The biaxial strain in its plane that gives ZnWO4 (single layer) a chosen minimum direct gap

At which biaxial strain in its plane does the minimum direct gap of ZnWO4 (single layer) reach 3.772 eV? A deviation of 0.010 eV is allowed. The runs use PBEsol in Quantum ESPRESSO. The settings at which a calculation may be performed are restricted to -1, 0, +1 and +2 %.

The first run is at 0 %. It gives 3.698 eV.

This is too low. One run does not show which way to go. So the second run is at −1 %. It gives 3.768 eV. The value is close enough to the target. No further runs are needed.